We sought, among 11 crystals that contain oxygen, one with a band gap of 3.0 eV, within 0.2 eV. The band gap was calculated for one candidate at a time, using PBE in the unnamed plane-wave code. Below, the candidates are listed together with their formation energy, taken from earlier calculations.

| candidate | structure | formation energy (eV/atom) |
|---|---|---|
| BaSrRu2O6 | I-42m | -1.75 |
| NbVO4 | Cmmm | -2.47 |
| NaLaHf2O6 | Cmmm | -3.18 |
| ScGaCu2O4 | P-3m1 | -1.81 |
| Li2TaAsO6 | R3 | -2.07 |
| LuScSi2O7 | C2 | -3.17 |
| MgZn5O6 | P3m1 | -1.62 |
| Sr3LiNbO6 | R-3c | -2.76 |
| SiO2 | P6_422 | -2.77 |
| LuGaO3 | R3c | -2.60 |
| ZnBe3O4 | I-42m | -2.32 |

The choice of the next candidate was based on earlier results for crystals that contain oxygen, in which a higher formation energy mostly accompanies a smaller band gap.

We began with ScGaCu2O4, whose band gap comes out as 0.9 eV. With the value below the target, we turned to NbVO4, whose formation energy is lower at -2.47 eV/atom, giving 0.0 eV. This step, to NbVO4, went against the rule of thumb, indicating that the formation energy alone does not decide. The search was continued. Next, NaLaHf2O6 was chosen for its lower formation energy of -3.18 eV/atom, since the previous value was too low. It yields 2.9 eV. This crystal is therefore the one sought, and the search ended after three runs.